Which of these 14 crystals that contain titanium has a density of states near the Fermi level of 0.41 states/eV per atom, within 0.03 states/eV per atom? We find out by calculating density of states near the Fermi level for one candidate after another with PBEsol in VASP.

Let's start from what we have: the volume per atom of every candidate, known from earlier calculations.

```
candidate          volume per atom (Å³)
Ti2N (rutile)                      12.0
Ti4Al3In (Cmmm)                    16.4
Hf2Ti3N5 (C2/m)                    10.2
MgTiPt2 (P4/mmm)                   15.2
Li2TiAl (Heusler)                  14.5
HfTi3CN (Amm2)                     13.2
ZrTiGe2 (P2/m)                     17.1
TiCu2Mo (Pmmm)                     13.4
Ti4CN (I-4m2)                      12.7
Ti2CoCu (Pm)                       13.2
LiTiIr2 (Heusler)                  13.3
Mg2TiB6 (Cmmm)                      9.0
TiSiCN (P4/mmm)                     9.2
BaTi3O6 (P4/mmm)                   11.7
```

In crystals that contain titanium, the trend from earlier results is that the density of states near the Fermi level is mostly higher where the volume per atom is larger. We'll let that guide the choice.

Our first calculation is for Mg2TiB6, and it gives 0.22 states/eV per atom.

Too low. Next is BaTi3O6, whose volume per atom is larger at 11.7 Å³, and it gives 0.42 states/eV per atom.

That's within the tolerance of the target, so we have found our crystal.